Our target is a volume per atom of 9.56 Å³ for ZnCO3 (R-3c), within 0.01 Å³, and the setting to vary is the biaxial strain in the (0001) plane. Each run is a PBEsol calculation in VASP 6.6.1. Any answer has to come from a short list, since runs are available at 0, +0.75, +1.5 and +2.25 % and nowhere in between.

The first run, at 0 %, gives 9.35 Å³. At this point the value is too low. It is well established that stretching a crystal usually gives it more volume, so +1.5 % is the sensible next step. It gives 9.48 Å³. On a straight line through the last two points, the target falls at about +2.42 %. The closest setting we can use is +2.25 %, and it yields 9.56 Å³. The result is within the tolerance, so the search finishes after three runs.